# Finding the right biaxial strain in the (100) plane for a chosen density in HfTiNb2Si4 (Pm)

The aim is to find the biaxial strain in the (100) plane that gives HfTiNb2Si4 (Pm) a density of 7.24 g/cm³, within 0.02 g/cm³. This is worked out with a series of calculations using PET-OMAD-S in UPET 0.3.1. Results can be obtained for -1.5, -0.75, 0, +0.75 and +1.5 % and nothing in between.

We start at 0 % and get 7.10 g/cm³.

With the current value too low, we can use a simple physical fact. Stretching a crystal usually lowers its density. Following this, the search moves to −0.75 % and obtains 7.17 g/cm³.

A straight line through the last two runs reaches the target at about −1.50 %. The nearest available setting is −1.5 %, which gives 7.25 g/cm³.

This is close enough to the target of 7.24 g/cm³, and the search stops.